## Tuning the band gap of Zn2Cd3Se2S3 (Cm) by share of Se replaced by Te

To find the share of Se replaced by Te at which Zn2Cd3Se2S3 (Cm) had a band gap of 0.679 eV, within 0.030 eV, a series of PBEsol calculations was run in VASP. Runs could be performed only at 0, 25, 50, 75 and 100 %.

At 100 %, the first run gave 0.592 eV. At the outermost setting the value was too low. This left the settings on one side only, and of these 75 % was taken next. It gave 0.742 eV. The target of 0.679 eV lay between the results for 75 % and 100 %, which were neighbouring settings, but neither result was within the tolerance. The closer of the two was 75 %, with 0.742 eV. A straight line between the two results reached the target at about 85 %.